For Ge4Se3S (Pm), we seek the pressure that yields a minimum direct gap of 1.522 eV to within 0.020 eV, by means of GLLB-SC calculations in GPAW 26.7.0. The crystal structures had previously been relaxed with rev-vdW-DF2. Runs are available exclusively at 0, 1, 2, 3 and 4 GPa, and no intermediate settings were examined.

At 0 GPa, the first run returns 1.643 eV. With the extreme setting yielding an excessive value in the first run, the remaining candidates all lie on a single side. The subsequent calculation at 1 GPa returns 1.524 eV. Agreement with 1.522 eV is thus achieved within the tolerance, concluding the search after two runs.